**Adjusting thickness of a film with (10-10) faces to reach a target ionisation energy in InP (wurtzite)**

For InP (wurtzite), the question is which thickness of a film with (10-10) faces gives an ionisation energy of 5.596 eV, with a tolerance of 0.010 eV. The runs use HSE06@PBE in GPAW. The calculations start from structures that had already been relaxed with PBE. Calculations are available only at 3.6, 7.3, 10.9 and 14.6 Å.

The calculation at 14.6 Å, the first in the series, gives 5.534 eV. At the first setting, which lies at the edge of the range, the value was too low. The search continues on the only side left, with 7.3 Å, and the result is 5.603 eV. Since the value is now within the tolerance, no further runs are needed. The search took two runs in all.